### Adjustment of the mean nearest-neighbour distance of AlGaAsN (P3m1) through the biaxial strain in the (0001) plane

The aim is to identify the biaxial strain in the (0001) plane for which the mean nearest-neighbour distance of AlGaAsN (P3m1) equals 2.0977 Å to within 0.0004 Å. This is addressed by calculations with SevenNet 0.13.0 at the SevenNet-l3i5 level. Runs are possible at -2, -1, 0, +1 and +2 % only, and no other settings were considered.

Starting at -1 %, the calculation yields 2.0993 Å.

The last value was found to be too high. This points to the side of -2 %, because stretching a crystal usually moves its atoms apart, and a value of 2.0977 Å was obtained with that setting. This result meets the target within the tolerance. The search was accordingly concluded, two runs having been made in all.